At which pressure does the density of NaBr (rock salt) reach 3.368 g/cm³, within 0.010 g/cm³? Answered by PBEsol calculations in VASP. Settings other than 0, 0.5, 1, 1.5 and 2 GPa cannot be run.

Beginning at 0 GPa: 3.301 g/cm³. Because pressure raises the density and the current value is too low, 0.5 GPa is tried next. It gives 3.374 g/cm³. That meets the target of 3.368 g/cm³ within tolerance after two runs. Search complete. An interpolation between runs puts exactly 3.368 g/cm³ at about 0.459 GPa.